Searching among films with (11-20) faces that contain phosphorus for a crystal with a chosen ionisation energy

Target for this search: an ionisation energy of 5.5 eV, within 0.1 eV, among 9 films with (11-20) faces that contain phosphorus. Candidates are calculated in turn with PBEsol in SIESTA. All structures come from an earlier relaxation with r2SCAN. Listed here is band gap for the candidates, as found in earlier calculations.

| candidate | crystal structure | film | band gap (eV) |
|---|---|---|---|
| NaSnP(11-20) | P6_3mc | 5.9 Å | 0.978 |
| GaInP2(11-20) | R3m | 4.0 Å | 1.913 |
| CaCuP(11-20) | P6_3/mmc | 8.0 Å | 0.841 |
| In3AsPN(11-20) | P3m1 | 7.9 Å | 0.658 |
| Al2In2P3N(11-20) | P3m1 | 7.7 Å | 1.201 |
| Cs4CdAsP(11-20) | R3m | 15.5 Å | 0.495 |
| In3AsP2(11-20) | P3m1 | 4.2 Å | 1.802 |
| AlInSbP(11-20) | R3m | 6.4 Å | 0.417 |
| Ga2PN(11-20) | P3m1 | 5.3 Å | 1.046 |

In earlier results for films with (11-20) faces that contain phosphorus, band gap and ionisation energy mostly rise together: a larger band gap goes with a higher ionisation energy. This guides the choice.

1. For the first candidate, AlInSbP(11-20), the ionisation energy comes out at 5.0 eV.
2. The value lies below the target. A candidate with a larger band gap is needed. Cs4CdAsP(11-20), at 0.495 eV, gives 1.8 eV.
3. Against the rule of thumb, Cs4CdAsP(11-20) lands further from the target, which shows that band gap alone does not decide. The search continues. Since the result is too low, GaInP2(11-20) is chosen next for its larger band gap of 1.913 eV, and it gives 5.4 eV.

That matches 5.5 eV closely enough, so the search stops after three runs.